# Screening crystals of three elements for a target bulk modulus

Calculations with GFN1-xTB in tblite were run on one candidate at a time to find which of 13 crystals of three elements had a bulk modulus of 189.75 GPa, within 0.60 GPa.

Values of mean nearest-neighbour distance for each candidate, taken from earlier calculations, were as follows.

```
candidate           mean nearest-neighbour distance (Å)
In3As2P (P6_3mc)                                 2.6034
AlInP2 (I-42d)                                   2.4293
AlGa2P3 (P3m1)                                   2.4203
Si2Ge3Sn (C222)                                  2.4797
Al3As2P (Imm2)                                   2.3843
Si6GeSn3 (R3m)                                   2.4550
Ti4MoN3 (P6_3/mmc)                               2.1890
Al2GaAs3 (Cmc2_1)                                2.4277
Al5GaAs6 (P31m)                                  2.4208
In5As4P (Cm)                                     2.6105
AlIn5P6 (P-4m2)                                  2.5334
In2AsP (P-4m2)                                   2.5944
GaAlP2 (P3m1)                                    2.4109
```

Candidates were picked using a trend seen in earlier results for crystals of three elements, where those with a larger mean nearest-neighbour distance mostly showed a lower bulk modulus.

For the first candidate, Al5GaAs6, the calculated bulk modulus was 65.38 GPa. Since the last result fell short of the target, Ti4MoN3 was tried next, as its mean nearest-neighbour distance of 2.1890 Å was smaller. It gave 189.39 GPa. The tolerance was met with this crystal, and the search ended.